# Finding a crystal with a chosen change in volume per atom among point defects in crystals that contain nitrogen

Among 10 point defects in crystals that contain nitrogen, one with a change in volume per atom of 2.4 % is wanted. Results within 0.1 % count as a match. The change in volume per atom comes from PET-OMAD-S calculations in UPET 0.3.1, done for one candidate after another.

Earlier calculations provide the distance to the site's neighbours of all candidates. These values are listed below.

| candidate | crystal structure | defect | mean distance to neighbours (Å) |
|---|---|---|---|
| Ga2InN3 | I-4m2 | Sn-doped, +2% biaxial strain in the (001) plane, cell of 30 atoms | 2.0868 |
| B4PN3 | Pmm2 | Si-doped, cell of 32 atoms | 1.9154 |
| TaMoN2 | P-3m1 | 4.17% P | 2.3508 |
| Zr2Hf2CN3 | P3m1 | Sn-doped, cell of 32 atoms | 2.3870 |
| Sc3InN4 | R-3m | Zn-doped, cell of 32 atoms | 2.2846 |
| ZrN | NiAs type | 12.5% P | 2.4583 |
| Ge3Sn3N8 | Pm | Al-doped, cell of 28 atoms | 1.8590 |
| AlGa2As2N | Imm2 | Sn-doped, cell of 30 atoms | 2.5424 |
| TaNO | P2_1/c | 6.25% P | 2.3661 |
| Hf6C5N | C2/m | 16.7% Zr | 2.3138 |

Among point defects in crystals that contain nitrogen, a larger distance to the site's neighbours mostly goes with a larger change in volume per atom. This is known from earlier results. It helps us choose the next candidate. The first candidate is Sn-doped Ga2InN3. Its change in volume per atom comes out as 1.6 %. This is too low. The next choice is Zn-doped Sc3InN4, which has a larger distance to the site's neighbours of 2.2846 Å. Its result is -1.2 %. For Zn-doped Sc3InN4, the value went further from the target. This does not fit the rule of thumb. The distance to the site's neighbours alone does not decide the result. I continued the search. Since the value is too low, the search moves to a larger distance to the site's neighbours. The next candidate is ZrN with 12.5% P, with 2.4583 Å. It gives 6.7 %. A linear estimate from the last two results gives a distance to the site's neighbours of about 2.3638 Å. The closest remaining candidate is TaNO with 6.25% P, at 2.3661 Å. Its result is 2.3 %. The result lies within the tolerance. This crystal is the answer, found after four runs.